The target was a band gap of 2.23 eV for HfTi3O8 (C222), with a tolerance of 0.01 eV, and the setting to find was the biaxial strain in the (001) plane. All runs used PBEsol in VASP. I was limited to runs at -3, -2, -1 and 0 %, so no intermediate settings were tried.

At 0 %, the first result was 2.27 eV.
The result from the first run, made at an end setting, was too high. Because no setting existed past that end, the search could only continue in one direction, and −2 % gave 2.18 eV.
The last two runs, joined by a straight line, pointed to about −0.9 %. The closest setting I could use was −1 %, and it gave 2.23 eV.
With that run inside the tolerance, the search was complete after three runs.

All runs mentioned so far are collected below in the order they were carried out.

\begin{tabular}{lr}
\hline
strain (\%) & band gap (eV) \\
\hline
0 & 2.27 \\
-2 & 2.18 \\
-1 & 2.23 \\
\hline
\end{tabular}